### Matching a target lattice parameter a within crystals with the zinc-blende structure

Which of these 13 crystals with the zinc-blende structure reaches a lattice parameter a of 5.9622 Å (within 0.0900 Å)? We check one candidate after another with LDA calculations in CP2K.

Known mean atomic mass of the candidates:

| candidate | mean atomic mass (u) |
|---|---|
| MgO | 20.2 |
| TiC | 29.9 |
| InSe | 96.9 |
| BSb | 66.3 |
| InN | 64.4 |
| CdSe | 95.7 |
| LaAs | 106.9 |
| HgS | 116.3 |
| BiI | 167.9 |
| ScSe | 62.0 |
| NiSb | 90.2 |
| BN | 12.4 |
| FeO | 35.9 |

To choose among the candidates, we lean on earlier results for crystals with the zinc-blende structure. In those, a higher mean atomic mass mostly came with a larger lattice parameter a. First up is FeO, with a lattice parameter a of 4.4823 Å. That is too low, so we pick a crystal with a higher mean atomic mass next: InSe, whose mean atomic mass is 96.9 u. It gives 6.4016 Å. A linear estimate based on the last two results lands at a mean atomic mass of about 82.9 u. The nearest remaining candidate, NiSb (90.2 u), gives 5.5811 Å. The result is below the target, so we move to a higher mean atomic mass and try CdSe, at 95.7 u. It gives 6.0394 Å. This crystal meets the target of 5.9622 Å within the tolerance, and the search ends.